I look for the share of P replaced by As that gives ZnGeP2 (I-42d) a volume per atom of 22.17 Å³, within 0.20 Å³. Method: PBE, run in CP2K. Only 0, 25, 50, 75 and 100 % can be computed, so I stay with those.

I begin with 75 % and get 22.98 Å³. The value is too high, and one run gives no direction. Second run at 25 %: 21.44 Å³. Drawing a straight line through the last two results, I expect the target at about 49 %. At 50 %, the nearest setting, the result is 22.19 Å³. This result is within the tolerance, so no further runs are needed.